Using VASP 6.6.1 with PBE, the band gap is calculated for one of 12 sheets that contain bromine after another, until one comes within 0.100 eV of 1.875 eV.

Earlier calculations already give the mean nearest-neighbour distance for every candidate, as listed here.

| candidate | mean nearest-neighbour distance (Å) |
|---|---|
| MgSnBr6 | 2.666 |
| GdYBr6 | 2.819 |
| VBrO | 2.151 |
| Sb2As2I6Br3Cl3 | 2.570 |
| Sc2C2IBr | 2.113 |
| WPBr | 2.521 |
| WMo3P4Br4 | 2.504 |
| LaGdBr6 | 2.863 |
| CdFeBr4 | 2.677 |
| MgCdHg2Br8 | 2.770 |
| CdBr2 | 2.824 |
| Hg2Br3Cl | 2.445 |

As a guide, earlier results show that sheets that contain bromine with a larger mean nearest-neighbour distance mostly have a larger band gap. The first crystal calculated is CdFeBr4. Its band gap is 0.000 eV. Too low. Moving to a larger mean nearest-neighbour distance, the next choice is LaGdBr6 (2.863 Å), which yields 2.424 eV. From a straight line through the last two points, the target corresponds to a mean nearest-neighbour distance of roughly 2.821 Å. Among the remaining crystals, GdYBr6 with 2.819 Å comes closest. It gives 2.342 eV. Since the result is above the target, a crystal with a smaller mean nearest-neighbour distance comes next. MgCdHg2Br8, at 2.770 Å, gives 2.110 eV. Here the search comes to an end. Going by the rule that guided it and the results in hand, the crystal being sought would have a mean nearest-neighbour distance between 2.677 Å and 2.770 Å. None of the candidates still untried falls there. For reference, the closest result was 2.110 eV, obtained for MgCdHg2Br8.